We searched 14 crystals that contain scandium for a crystal whose formation energy equals -1.39 eV/atom to within 0.10 eV/atom, calculating one candidate at a time with r2SCAN in GPAW.

Earlier calculations had given the mean nearest-neighbour distance of every candidate. These values are collected in the following table.

| candidate | structure | mean nearest-neighbour distance (Å) |
|---|---|---|
| ScCuTe2 | P3m1 | 2.65 |
| ScRhTe | half-Heusler | 2.72 |
| MgSc2C2 | P-3m1 | 2.35 |
| ScGaO3 | R32 | 2.00 |
| ScGa2Ru | Heusler | 2.71 |
| Sc2GeTe4 | I-4m2 | 2.90 |
| ScAuSi | P-6m2 | 2.62 |
| ScRhS | half-Heusler | 2.56 |
| ScCuS2 | I-42d | 2.36 |
| ScAl8Cu4 | I4/mmm | 2.60 |
| ScInO3 | R-3 | 2.08 |
| ScInN2 | Cmmm | 2.25 |
| LuSc2AlN4 | I-4m2 | 2.17 |
| Ba2ScNbO6 | Fm-3m | 2.19 |

Candidates were selected using the trend found earlier for crystals that contain scandium: a larger mean nearest-neighbour distance mostly came with a higher formation energy. Starting with ScRhTe, we obtained -1.22 eV/atom. Since the value exceeded the target, the next candidate had a smaller mean nearest-neighbour distance. This was ScCuTe2 (2.65 Å), which gave -0.92 eV/atom. Contrary to the expected trend, ScCuTe2 gave a value further from the target, which showed that the mean nearest-neighbour distance was not the sole factor. The search was continued. As the last result was too high, the search moved to a smaller mean nearest-neighbour distance and took ScRhS (2.56 Å), giving -1.17 eV/atom. The value was above the target. A crystal with a smaller mean nearest-neighbour distance, ScCuS2 at 2.36 Å, was calculated next and yielded -1.37 eV/atom. This value agreed with the target of -1.39 eV/atom within the tolerance, and the crystal was taken as the one sought.